At which pressure does HfTiO4 (P-4m2) reach a volume per atom of 10.38 Å³, within 0.03 Å³? This is determined by calculations with PBE in SIESTA 5.4.2. Calculations are available only at 0, 3, 6 and 12 GPa.

At 0 GPa, the first calculation yields 10.77 Å³.

Value so far: too high. Physically, pressure lowers the volume per atom. The search therefore moves to 3 GPa, with the result 10.58 Å³.

The last two runs, joined by a straight line, give an estimate of 6.2 GPa. At 6 GPa, the nearest setting available, the result is 10.40 Å³.

The result matches 10.38 Å³ within the tolerance. The search ends after three runs.